Selecting from crystals of four elements by band gap

The target is a band gap of 0.402 eV, within 0.100 eV. The candidates are 10 crystals of four elements. Each is calculated in turn with vdW-DF-cx in SIESTA 5.4.2.

The formation energy of every candidate is known from earlier calculations. It is shown below.

| candidate | structure | formation energy (eV/atom) |
|---|---|---|
| Li2BiSbO6 | R3 | -1.45 |
| ScInCS | P3m1 | -0.40 |
| LaYAl2O6 | R32 | -3.66 |
| Mg2ZnHgTe4 | Cm | -0.52 |
| V3Cu2TeS6 | P-62m | -0.87 |
| Sr2TaBiO6 | R-3 | -2.88 |
| MgZnTeSe | R3m | -0.78 |
| GaAsP2Se6 | R3 | -0.09 |
| ZrCo6Si2Ge4 | P-6m2 | -0.46 |
| Mg3Zn2CdS6 | Pm | -1.18 |

Among crystals of four elements, a higher formation energy mostly goes with a smaller band gap. Earlier results show this. We use it to pick the next candidate.

1. The search begins with LaYAl2O6. It gives 4.438 eV.
2. The result lies above the target. So we move to a higher formation energy. GaAsP2Se6, with -0.09 eV/atom, gives 0.438 eV.

This crystal is the one we were looking for. The search ends.